Setting the band gap of RbZr2InO6 (I-42m) by pressure

Target: a band gap of 1.77 eV for RbZr2InO6 (I-42m), to within 0.01 eV, by varying the pressure. Calculations were done with revTPSS in VASP. Before the calculations, the structures were relaxed using PBE. We can carry out calculations at 0, 2, 4 and 6 GPa, and at no other settings.

Starting at 0 GPa, we obtain 1.71 eV. The opening run used the end setting and fell short. Only one side of the range is left to try, so the next run uses 4 GPa, giving 1.83 eV.

From the last two runs, a linear estimate gives roughly 2.0 GPa. The run at 2 GPa, the closest available, yields 1.77 eV. That is within the tolerance of the target, so the search stops here.

The table below summarises each run in turn, in the order carried out.

<table>
<tr><th>pressure (GPa)</th><th>band gap (eV)</th></tr>
<tr><td>0</td><td>1.71</td></tr>
<tr><td>4</td><td>1.83</td></tr>
<tr><td>2</td><td>1.77</td></tr>
</table>